We want to find, among 10 crystals with the half-Heusler structure, one whose density of states near the Fermi level is 1.879 states/eV per atom to within 0.040 states/eV per atom. Each candidate is calculated in turn with LDA in GPAW. We start from the volume per atom of each candidate, which earlier calculations provide, as shown in the following table.

<table>
<tr><th>candidate</th><th>volume per atom (Å³)</th></tr>
<tr><td>TaNiSi</td><td>14.380</td></tr>
<tr><td>MgNiAs</td><td>15.091</td></tr>
<tr><td>PtSiGe</td><td>16.485</td></tr>
<tr><td>TiCoSi</td><td>13.627</td></tr>
<tr><td>LiAlGe</td><td>17.223</td></tr>
<tr><td>MgAuSb</td><td>21.739</td></tr>
<tr><td>NbNiSi</td><td>14.384</td></tr>
<tr><td>AlCoPt</td><td>15.433</td></tr>
<tr><td>PdPtSi</td><td>14.882</td></tr>
<tr><td>PtRhSi</td><td>14.441</td></tr>
</table>

Since earlier results for crystals with the half-Heusler structure show that those with a larger volume per atom mostly have a lower density of states near the Fermi level, we let the volume per atom guide which candidate comes next. A first calculation for LiAlGe gives a density of states near the Fermi level of 0.030 states/eV per atom. Because the result is too low, we choose TiCoSi next, whose volume per atom of 13.627 Å³ is smaller. Its value is 1.898 states/eV per atom. With this result the search is complete, as this crystal is the one we set out to find.